# Crystals of three elements: identification of a crystal with a specified mean nearest-neighbour distance

The search covers 13 crystals of three elements, with the aim of finding a mean nearest-neighbour distance of 2.53 Å (tolerance 0.02 Å). Candidates were calculated one after another with SevenNet-0 in SevenNet. The mean atomic mass of each candidate, known beforehand, is listed below.

\begin{tabular}{lrr}
\hline
candidate & structure & mean atomic mass (u) \\
\hline
Ba3Zr2Te7 & I4/mmm & 124 \\
CuPtMo2 & Pmm2 & 113 \\
CrMoN2 & R-3m & 44 \\
ScAl3O6 & R3 & 22 \\
ScIn3N4 & P3m1 & 56 \\
LiIr6P4 & P-6m2 & 117 \\
YNbO4 & I-4m2 & 41 \\
MgCd2S3 & P3m1 & 58 \\
Zr2HfN3 & I4/mmm & 67 \\
Sr2MnO3 & Immm & 46 \\
MgZnS2 & P-4m2 & 38 \\
Ga3SbAs2 & Cm & 80 \\
ZrCo6Ge6 & P6/mmm & 68 \\
\hline
\end{tabular}

For crystals of three elements, earlier results indicate that the mean nearest-neighbour distance tends to be larger when the mean atomic mass is higher. This was used to select the next candidate.

The first candidate is YNbO4, with a mean nearest-neighbour distance of 2.04 Å. The result is too low. The next candidate, Ga3SbAs2, has a higher mean atomic mass (80 u) and gives 2.52 Å. The result matches the target of 2.53 Å within the tolerance, so this is the crystal sought.